Candidates: 15 crystals that contain germanium. The minimum direct gap of each is calculated in turn with rev-vdW-DF2 in VASP until one reaches 2.7 eV within 0.1 eV.

Known mean atomic mass for all candidates:

```
candidate,structure,mean atomic mass (u)
PdGeS3,C2/m,55
MgGeSn4O6,P4mm,56
CdGe2Cl6,P-3m1,52
InGeBiS4,R3m,75
Ge2NCl,Pmn2_1,49
ZnGeCS,Pmm2,46
ZnGe2O3,P4mm,43
ZnGeSeS,P-6m2,62
Ga2Ge2O5,P-3m1,41
GeSb2Te4,R-3m,118
GeBi3SbSe7,P3m1,115
GeO2,CdI2 type,35
GeAs4Te6S,P-3m1,97
Ge2BrN,Pmn2_1,60
Zn2GeS3,P3m1,50
```

The choice of candidate follows a trend seen in earlier results for crystals that contain germanium. There, a higher mean atomic mass mostly comes with a smaller minimum direct gap. The first candidate is Ge2NCl, with a minimum direct gap of 1.0 eV. The result is below the target, so the next candidate has a lower mean atomic mass: GeO2, at 35 u. It gives 2.7 eV. The target of 2.7 eV is met by this crystal, and the search stops here.